At which share of O replaced by S does the density of MgZnCdO3 (Cmc2_1) come to 3.62 g/cm³, within 0.08 g/cm³? This is determined here by calculations with PBE, carried out in VASP 6.6.1. Runs can be performed at 0, 16.7, 66.7, 83.3 and 100 %, and at no settings in between.

The first run, at 16.7 %, gives 4.73 g/cm³. This is too high, and a single run does not show which direction to go, so a second run is made at 66.7 %. It gives 4.11 g/cm³. The last step brought the value closer but not far enough, so 100 % is tried next, with a result of 3.58 g/cm³. The result lies within the tolerance, and the search is complete after three runs.